The question is which of 12 crystals of space group Imm2 that contain platinum has a density of states near the Fermi level of 0.780 states/eV per atom, within 0.030 states/eV per atom. The density of states near the Fermi level is calculated with PBEsol in Quantum ESPRESSO, one candidate at a time. Earlier calculations give the volume per atom of each candidate, as listed in the table below.

| candidate | volume per atom (Å³) |
|---|---|
| CoPdPt | 13.551 |
| NbNiPt | 14.158 |
| CoNiPt | 12.101 |
| HfAu7Pt | 17.041 |
| CoNi2Pt2 | 12.477 |
| MnPtTe2 | 21.127 |
| FeCoPt | 12.444 |
| ZrAu7Pt | 17.127 |
| NiPtMo | 13.473 |
| NiPtRuSi6 | 14.488 |
| VNiPt | 12.639 |
| ScAu7Pt | 16.877 |

Among crystals of space group Imm2 that contain platinum, a larger volume per atom has generally gone together with a lower density of states near the Fermi level in earlier results, which helps to decide which candidate to try.

Starting with HfAu7Pt, the calculation gives 0.489 states/eV per atom.

The value is too low, which points to a smaller volume per atom. The next choice, NbNiPt at 14.158 Å³, yields 0.691 states/eV per atom.

By a linear estimate from the last two results, the target corresponds to a volume per atom near 12.888 Å³. The closest remaining candidate is VNiPt (12.639 Å³), which yields 0.786 states/eV per atom.

With this the result falls inside the tolerance, which identifies the crystal that was looked for.